Searching crystals that contain bromine for a crystal with a chosen Young's modulus

This search aims to find which of 8 crystals that contain bromine reaches a Young's modulus of 32.05 GPa, to within 0.90 GPa. The calculations use r2SCAN+D3(BJ) in VASP 6.6.1, one crystal after another. Previous calculations supply the starting point here, namely the mean nearest-neighbour distance of each candidate:

| candidate | mean nearest-neighbour distance (Å) |
|---|---|
| HgBr (I4/mmm) | 2.5886 |
| LiBr (wurtzite) | 2.5079 |
| MgBr2 (CdI2 type) | 2.6633 |
| AuBr (P4_2/ncm) | 2.4731 |
| SnBr4 (P-43m) | 2.4560 |
| PBr3 (P6_3) | 2.2372 |
| La2GeBr2 (R-3m) | 3.0743 |
| CuBr (wurtzite) | 2.4246 |

Earlier results for crystals that contain bromine offer a useful guide: among them, a larger mean nearest-neighbour distance mostly goes with a higher Young's modulus. That pattern shapes the choice of which candidate to try. To start with, SnBr4 is calculated and gives 9.95 GPa. The result falls short, which calls for a crystal with a larger mean nearest-neighbour distance. The choice falls on La2GeBr2, at 3.0743 Å, and the calculation gives 37.26 GPa. That is too high, so the next candidate should have a smaller mean nearest-neighbour distance: MgBr2, with 2.6633 Å. It gives 32.49 GPa. This result is close enough to the target of 32.05 GPa, which makes this crystal the one sought.